**Finding a crystal with the required maximum zone-centre phonon frequency without LO shift among crystals that contain indium**

Find which of 11 crystals that contain indium has a maximum zone-centre phonon frequency without LO shift within 10.0 cm⁻¹ of 584.6 cm⁻¹. Each candidate is calculated in turn, using r2SCAN in VASP.

Earlier calculations give the volume per atom of each candidate, listed below.

| candidate | structure | volume per atom (Å³) |
|---|---|---|
| In4PN3 | P-43m | 17.9 |
| Ga2InAsP2 | I-4m2 | 22.8 |
| Ga2InSbAs2 | P3m1 | 26.8 |
| InWO4 | Cmmm | 12.1 |
| InP2BrO4 | P4/mmm | 13.1 |
| YIn4N5 | C2/m | 13.1 |
| YInAu2 | Heusler | 21.0 |
| GaIn2SbP2 | Imm2 | 26.6 |
| InSb2BrO4 | P4/mmm | 15.8 |
| GaInAs2 | R3m | 25.6 |
| GaInP2 | R3m | 23.0 |

We are guided by earlier results for crystals that contain indium: where the volume per atom is larger, the maximum zone-centre phonon frequency without LO shift is mostly lower.

Starting with GaInAs2, the calculated maximum zone-centre phonon frequency without LO shift is 248.9 cm⁻¹.

The value is too low. Moving to a smaller volume per atom, InSb2BrO4 (15.8 Å³) gives 569.4 cm⁻¹.

Too low. We therefore take YIn4N5, whose volume per atom is smaller (13.1 Å³), and obtain 578.0 cm⁻¹.

The result agrees with the target of 584.6 cm⁻¹ within the tolerance, so this is the crystal sought.